Among 12 crystals that contain indium, one with a density of 5.443 g/cm³ within 0.200 g/cm³ is sought. The calculations use PET-OMat-S in UPET, one candidate at a time.

Known values of mean atomic mass for the candidates are collected below.

| candidate | mean atomic mass (u) |
|---|---|
| InAu6Sn (Fm-3m) | 176.9 |
| In3BAs2P2 (Pm) | 70.9 |
| Zn3In2 (R-3m) | 85.2 |
| In5As2N3 (I-4m2) | 76.6 |
| In2Au2Bi (P3m1) | 166.5 |
| YAlIn2N4 (P3m1) | 50.2 |
| LuGa2InO6 (P-3m1) | 52.5 |
| Al2GaInBAs5 (R3m) | 62.4 |
| In2B2AsP3 (Pmm2) | 52.4 |
| In3Sb2P (P3m1) | 103.2 |
| InCu3AgBi (P-6m2) | 103.7 |
| InBAsN (P3m1) | 53.6 |

For crystals that contain indium, earlier results indicate that density is mostly higher where mean atomic mass is higher. The search uses this to pick candidates.

1. The search begins with InAu6Sn, which gives 15.172 g/cm³.
2. Since the result is too high, YAlIn2N4 is chosen next for its lower mean atomic mass of 50.2 u, and it gives 5.451 g/cm³.

Here the result is within the tolerance around the target 5.443 g/cm³, so this is the crystal sought.